The task is to locate the strain along [110] under uniaxial stress for which the transverse strain of LaAlO3 (cubic perovskite) equals 0.688 %, with a tolerance of 0.060 %. All runs use PBE in VASP 6.6.1. Because the runs were restricted to -3, -1.5, +1.5 and +3 %, intermediate settings are not considered here.

At -1.5 %, the initial calculation yields 0.336 %.

It is known that a crystal that is stretched in one direction usually shrinks across it. With the current value too low, the search therefore continues at -3 %, where the result is 0.694 %.

Since the target of 0.688 % is met within the tolerance, the search stops here.

By interpolation between the runs, the value of exactly 0.688 % corresponds to about -2.97 %.